Matching a set net spin moment per atom among crystals of space group P4/mmm

The task is to find, among 8 crystals of space group P4/mmm, one whose net spin moment per atom is 0.91 μB within 0.01 μB. Calculations use TPSS in VASP, one crystal at a time. Structural relaxation used a different method, PBE.

The density of states near the Fermi level of each candidate, known from earlier calculations:

```
candidate  DOS within 0.2 eV of the Fermi level (states/eV per atom)
TiCrPb2O6                                                      0.309
Mn2GaFeC                                                       0.886
La2AlRuO6                                                      0.222
Lu2VCrO6                                                       0.285
TiVPb2O6                                                       0.205
TiMnPb2O6                                                      0.134
NbCo6Mo                                                        0.666
Mn2FeSiC                                                       0.766
```

The choice is guided by earlier results for crystals of space group P4/mmm: where the density of states near the Fermi level is higher, the net spin moment per atom is mostly larger as well.

La2AlRuO6 is run first and yields 0.10 μB.

The result falls short, so the search moves to a higher density of states near the Fermi level: Mn2GaFeC (0.886 states/eV per atom) yields 0.91 μB.

This is the crystal the search was for, and no further candidate is checked.